The task is to find the biaxial strain in the (0001) plane at which SnS2 (P6_3mc) has a maximum zone-centre phonon frequency without LO shift of 338 cm⁻¹, within 1 cm⁻¹. I use PBE+D3(BJ) calculations in the unnamed plane-wave code for it. Keep in mind that the setup allows -1.6, -0.8, 0, +0.8 and +1.6 % and nothing else.

I start at 0 % and get 350 cm⁻¹. The value is too high. With only one run I cannot tell the direction, so I try -0.8 % next and get 356 cm⁻¹. Going by a straight line through the last two points, the target lies at about +1.60 %. So I take +1.6 %, the nearest setting, which gives 338 cm⁻¹. This meets the target 338 cm⁻¹ within the tolerance, so no further runs are needed.